We want the thickness of a film with (100) faces at which GeSn4Te5 (I4) has a mean nearest-neighbour distance of 2.9475 Å, with a tolerance of 0.0020 Å. Each run is a PET-OMat-S calculation in UPET. The available settings are 4.9, 9.8, 14.7 and 19.7 Å. Values between them cannot be run.

The first setting tried is 19.7 Å, which gives 2.9516 Å. The result of the first run, made at the edge of the range of settings, was above the target. This leaves settings on one side only. Of these, 14.7 Å is run next, with the result 2.9467 Å. The result meets the target of 2.9475 Å within the tolerance. The search stops here.